Tuning the density of Ru2B3 (P6_3/mmc) by biaxial strain in the (0001) plane

The aim is to find the biaxial strain in the (0001) plane at which Ru2B3 (P6_3/mmc) has a density of 8.342 g/cm³, within 0.010 g/cm³. Method: PET-MAD-S 1.6 in UPET 0.3.1. Calculations can be done at -1, -0.5, 0, +0.5 and +1 % and at no other setting.

A run at 0 % yields 8.303 g/cm³. So far the result is too low. Because stretching a crystal usually lowers its density, the search moves to -0.5 %, which gives 8.365 g/cm³. Neither neighbour is within the tolerance: -0.5 % and 0 % bracket 8.342 g/cm³ but both miss. Closest: -0.5 %, at 8.365 g/cm³. A straight line between the two gives roughly -0.31 %.